Calculations with PBE in GPAW 26.7.0 were used to find the biaxial strain in the (100) plane at which SiGe3O8 (P2/m) attains a minimum direct gap of 1.951 eV, within 0.020 eV. Results can be obtained at -1, 0, +1 and +2 %, and at no other settings.

The first run, at 0 %, gave 1.773 eV. As the value was too low and the direction of change was not yet known, a second run was made at +1 %. It gave 1.621 eV.

A straight line through the last two runs reaches the target at about -1.2 %. The nearest available setting, -1 %, gave 1.954 eV. The value agrees with the target of 1.951 eV within the tolerance, and the search was therefore stopped after three runs.